**Finding the biaxial strain in its plane that gives NbWS4 (single layer) the wanted work function**

Using PBEsol in GPAW, we look for the biaxial strain in its plane at which the work function of NbWS4 (single layer) equals 6.04 eV to within 0.01 eV. Keep in mind that calculations are available only at 0, +1, +2 and +4 %, so the answer has to be one of these settings.

Starting at 0 %, we find 5.95 eV.

A value that is too low at an extreme setting leaves only one direction open. Accordingly, +1 % was examined next, and it gave 5.97 eV.

The linear estimate through the last two runs is about +4.5 %. At +4 %, the nearest setting available, the result is 6.05 eV.

The target is met within the tolerance, and the search is complete.